Search over share of Co replaced by Cu for Co2NiRh (Pmm2). Target volume per atom: 11.972 Å³ within 0.020 Å³. Each run is a PET-OMat-S calculation in UPET. The choice is limited to 0, 25, 50, 75 and 100 %. Runs at other settings are not possible.

Starting point: 100 %. Result: 12.251 Å³. An extreme setting was used for the first run. The value it gave was too high. The search can only move one way from there. 50 % came next. It gave 12.120 Å³.

Right direction, too short a step. Next: 25 %. Result: 11.967 Å³. The target was 11.972 Å³. This result is within the tolerance. No further runs are needed. By interpolation, the setting for exactly 11.972 Å³ is about 25.8 %.